# Which of the films with (100) faces meets a target electron affinity

The task is to find which of 8 films with (100) faces has an electron affinity of 2.9 eV, to within 0.1 eV. Calculations with r2SCAN+D3(BJ) in the unnamed code give the electron affinity of one candidate at a time. A prior relaxation with PBEsol supplies the crystal structures for these calculations.

Earlier calculations give the band gap of each candidate, as the table below lists.

| candidate | crystal structure | film | band gap (eV) |
|---|---|---|---|
| Mg2SiSnN4(100) | I-4 | 11.8 Å | 0.226 |
| Mg5Zn10Te9S6(100) | – | 11 Å, S at the surface | 1.892 |
| Mg5Zn10Te9Se6(100) | – | 11 Å, Se at the surface | 2.122 |
| MgZn2Te3(100) | – | 11 Å, Te at the surface | 2.346 |
| Sr2ZrTiO6(100) | I4/m | 11.2 Å | 3.460 |
| Zn5Se2S3(100) | C2 | 17.3 Å | 1.801 |
| AlIn2Sb2As(100) | Imm2 | 6.6 Å | 0.343 |
| AlIn4As3P2(100) | I-4m2 | 6.3 Å | 0.605 |

The choice follows a trend from earlier results for films with (100) faces: those with a larger band gap mostly have a smaller electron affinity.

We begin with Mg2SiSnN4(100) and obtain 5.1 eV. Since the value is too high, the search moves to Sr2ZrTiO6(100), whose band gap is larger at 3.460 eV. Its result is 2.9 eV. This crystal is the one the search looks for, so the search ends.